Among 14 crystals that contain germanium, which one reaches a mean nearest-neighbour distance of 2.88 Å, within 0.02 Å? Calculations with PBEsol in GPAW 26.7.0 go through them one at a time.

Already known for all candidates is the mean atomic mass, listed below.

| candidate | mean atomic mass (u) |
|---|---|
| Si5GeSn2 (Cmm2) | 56.3 |
| Nb3Co3SiGe2 (P-6) | 69.9 |
| SiGeSn2S8 (Cmm2) | 49.6 |
| Co2GeSeS2 (P2_1) | 55.6 |
| LaCrGe2 (Cmcm) | 84.0 |
| Ge2BiSbTe2Se3 (Cm) | 107.6 |
| Si4Ge5Sn (I-4) | 59.4 |
| Ni3PtSi3Ge (Pm) | 66.0 |
| Ge3Sn4 (C2/m) | 99.0 |
| Ge7Sn (Amm2) | 78.4 |
| Ni4Si3Ge (Cmc2_1) | 49.0 |
| Ti3NbGe4 (Pmmm) | 65.9 |
| Ge7TeSe6 (C2/m) | 79.3 |
| ZnGeO2 (Cmc2_1) | 42.5 |

For crystals that contain germanium, earlier data suggest the mean atomic mass and the mean nearest-neighbour distance mostly rise together: a higher mean atomic mass usually means a larger mean nearest-neighbour distance. This steers the search. First up is SiGeSn2S8, which gives 2.35 Å. Too low, so the next pick has a higher mean atomic mass. That is LaCrGe2, at 84.0 u, and it comes out at 2.66 Å. Since the value falls short, we turn to Ge3Sn4, with a higher mean atomic mass of 99.0 u. The result is 2.88 Å. That is a match, which ends the search after three runs.